**Dependence of the volume per atom of Cu2ZnSnS4 (I-4) on the strain along [110] under uniaxial stress**

The aim is to find the strain along [110] under uniaxial stress at which the volume per atom of Cu2ZnSnS4 (I-4) reaches 19.304 Å³, within 0.010 Å³. Calculations with MACE-MPA-0+D3(BJ) in MACE 0.3.16 are used to answer this. Calculations are available only at the settings -3.6, -2.4, -1.2 and 0 %.

The first run, at −1.2 %, gives 19.474 Å³.

At this stage the value was too high. It is known that stretching a crystal usually gives it more volume. The search therefore turned to −3.6 %, and the result was 19.301 Å³.

The result falls within the tolerance, which ends the search after two runs.

Interpolation between the runs suggests that 19.304 Å³ is reached precisely at about −3.56 %.